The task: find the share of P replaced by Sb at which InP (zinc blende) has a Young's modulus of 57 GPa, to within 2 GPa. We compute with MACE-MPA-0 in MACE. Only 0, 25, 50, 75 and 100 % are available as settings for the runs.

We start at 50 % and obtain 51 GPa. The value is too low. A single run cannot show the direction, so a second run at 0 % follows and gives 75 GPa. The target lies between the results at 0 % and 50 %, so we run at 25 %, between them. It gives 62 GPa. The search ends without a match. Settings 25 % and 50 % lie next to each other and enclose the target 57 GPa, yet both miss the tolerance. We report 25 % as the closest, at 62 GPa, and estimate by linear interpolation that the target corresponds to about 36 %.